Problem: find the biaxial strain in the (10-10) plane for which the minimum direct gap of Zn2Al2O5 (P6_3/mmc) equals 2.361 eV within a tolerance of 0.006 eV. Calculations use LDA in SIESTA. The geometries used here come from an earlier relaxation with PBEsol. Consider only -3, -2, -1 and 0 %, since runs at any other setting are not possible here.

The first run, at 0 %, gives 2.277 eV. At the outermost setting the value is too low. The remaining candidates all lie on one side, and the next is -2 %. This run gives 2.364 eV. The tolerance is satisfied, and the search is complete. Interpolated between the runs, the setting for exactly 2.361 eV is about -1.93 %.